# Identifying a crystal with a given band gap among crystals that contain nitrogen

Using SCAN in VASP, we calculate the band gap of 11 crystals that contain nitrogen one by one until a value of 4.8 eV, within 0.1 eV, is found. The calculations start from structures that had been relaxed with rev-vdW-DF2. The mean atomic mass of each candidate is already known and is listed below.

| candidate | structure | mean atomic mass (u) |
|---|---|---|
| ScBN2 | P-6m2 | 20.9 |
| In2B3N5 | Fmm2 | 33.2 |
| SnPbNF | Amm2 | 89.7 |
| InBN2 | P-6m2 | 38.4 |
| In4B2P3N3 | P3m1 | 51.3 |
| AlBN2 | Pmma | 16.5 |
| AlBN2 | P3m1 | 16.5 |
| BN | P-6m2 | 12.4 |
| In2B4PN5 | P3m1 | 31.2 |
| AlB2N3 | R-3c | 15.1 |
| B2AsN | P-6m2 | 27.6 |

For crystals that contain nitrogen, earlier results indicate that the band gap is mostly smaller when the mean atomic mass is higher. The search makes use of this.

1. For SnPbNF, the first candidate, the band gap comes out as 0.7 eV.
2. This is too low, so a crystal with a lower mean atomic mass comes next: In2B3N5, whose mean atomic mass is 33.2 u. It gives 2.2 eV.
3. The value falls short of the target, so we turn to a lower mean atomic mass and calculate BN (12.4 u), which yields 4.8 eV.

This crystal is therefore the one that was sought, and the search ends after three runs.